Using SevenNet-0+D3(BJ) in SevenNet, we look through 9 crystals that contain indium one by one for a maximum zone-centre phonon frequency without LO shift of 374.2 cm⁻¹, within 20.0 cm⁻¹. We already have the bulk moduli of all the candidates from earlier work:

| candidate | structure | bulk modulus (GPa) |
|---|---|---|
| MgAlInO4 | Imma | 154.47 |
| In2SiGeO7 | Cm | 132.86 |
| GaInTeSe | R3m | 26.75 |
| InSe | R3m | 23.66 |
| In2Cd3GeO8 | Cm | 113.89 |
| In2TeSe | P3m1 | 28.69 |
| LuIn3O6 | R3 | 155.51 |
| LiInO2 | P4/nmm | 107.48 |
| Al2GaInS6 | R3 | 88.66 |

In earlier work on crystals that contain indium, the maximum zone-centre phonon frequency without LO shift has generally been higher where the bulk modulus is higher, so we pick candidates with that in mind.

The first candidate is InSe, and its maximum zone-centre phonon frequency without LO shift comes out as 235.0 cm⁻¹. This is below the target, so we move to a crystal with a higher bulk modulus, namely In2TeSe (28.69 GPa), which gives 219.5 cm⁻¹. With In2TeSe, the result moves further from the target rather than closer, so the bulk modulus alone cannot guide the search. We keep going. Since the value is too low, a crystal with a higher bulk modulus comes next. That is LiInO2, at 107.48 GPa, and it yields 692.4 cm⁻¹. Too high, then, so we look for a lower bulk modulus and pick Al2GaInS6 (88.66 GPa). The result is 375.0 cm⁻¹. That matches the target of 374.2 cm⁻¹, and the search stops after four runs.